Among 11 crystals that contain oxygen, the crystal with a band gap of 1.86 eV, within 0.20 eV, was searched for by calculating candidates individually with RPBE in the unnamed code.

The mean atomic mass of every candidate is known in advance and is given in the following table.

```
candidate         structure  mean atomic mass (u)
SrO               rock salt                  51.8
ZnAl2O4              spinel                  26.2
BaZrO3     cubic perovskite                  55.3
MgAl2O4              spinel                  20.3
SiO2                 rutile                  20.0
MgO               rock salt                  20.2
ZnO                wurtzite                  40.7
PbTiO3     cubic perovskite                  60.6
Na2O           antifluorite                  20.7
Ag2O                  Pn-3m                  77.2
ZrO2               P4_2/nmc                  41.1
```

In previous work on crystals that contain oxygen, crystals with a higher mean atomic mass were found for the most part to have a smaller band gap. This observation informed the order in which candidates were examined. We began with Ag2O, for which the band gap was calculated to be 0.00 eV. Since the value was too low, BaZrO3 was calculated next, its mean atomic mass of 55.3 u being lower. The result was 3.29 eV. A linear estimate based on the two latest results puts the target near a mean atomic mass of 64.8 u. The nearest remaining candidate is PbTiO3, with 60.6 u, which yielded 1.71 eV. As the value lies within the tolerance, this is the crystal sought, found after three runs.